Biaxial strain in the (100) plane as a control of the mean nearest-neighbour distance in Cu2HgGeS4 (I-42m)

This section locates, by PET-OMat-S calculations in UPET 0.3.1, the biaxial strain in the (100) plane for which the mean nearest-neighbour distance of Cu2HgGeS4 (I-42m) equals 2.334 Å within 0.001 Å. Calculations are available only at -2, -1, 0, +1 and +2 %.

A first run at 0 % returns 2.329 Å. The value so far is too low. Since stretching a crystal usually moves its atoms apart, the next run used +2 %, which gave 2.339 Å. Drawing a straight line through the last two results gives about +1.0 % for the target. At +1 %, the nearest setting available, the result is 2.334 Å. This result lies within the tolerance, which ends the search after three runs.